For CdHgS2 (R3m), the aim is a density of 6.018 g/cm³, within 0.008 g/cm³, and the biaxial strain in the (10-10) plane needed for it is sought through calculations with HSE06 in the unnamed plane-wave code. Runs could be performed at -0.75, 0, +0.75 and +1.5 % and at no other settings.

A first calculation at +0.75 % gives 6.044 g/cm³.

Here the value was too high, and stretching a crystal usually lowers its density. The next setting chosen on that basis was +1.5 %, giving 6.003 g/cm³.

In the end, none of the available settings is suitable. The target of 6.018 g/cm³ sits between the results of +0.75 % and +1.5 %, neither of which is close enough. The best available is +1.5 %, at 6.003 g/cm³, while linear interpolation points to about +1.23 %.